We look for the pressure that gives HgSe (zinc blende) a maximum zone-centre phonon frequency without LO shift of 127.2 cm⁻¹, within 0.6 cm⁻¹. Each run is an r2SCAN calculation in VASP 6.6.1. The available settings are 0, 0.5, 1 and 2 GPa. No other values can be used.

The first run is at 0 GPa. It gives 115.5 cm⁻¹. The result of the first run, at an end setting, is too low. This leaves settings on one side only. So 0.5 GPa is the next choice. It gives 118.5 cm⁻¹.

We draw a straight line through the last two results. It meets the target at about 1.95 GPa. We run at 2 GPa, the closest setting we have, and get 126.9 cm⁻¹. This is close enough to 127.2 cm⁻¹. We stop after three runs.